The aim is to find the strain along [11-20] under uniaxial stress at which CoMoSi (P-62m) has a mean nearest-neighbour distance of 2.3810 Å, within 0.0009 Å. The runs were made with PBE in VASP. Runs are possible at -1.5, -0.75, 0, +0.75 and +1.5 %, and not at any setting in between.

Starting at 0 %, the calculation gives 2.3789 Å. Here the value is too low, and stretching a crystal usually moves its atoms apart. This points to +0.75 % as the next setting, which yields 2.3812 Å. This is close enough to the target to fall within the tolerance, and the search finishes with two runs.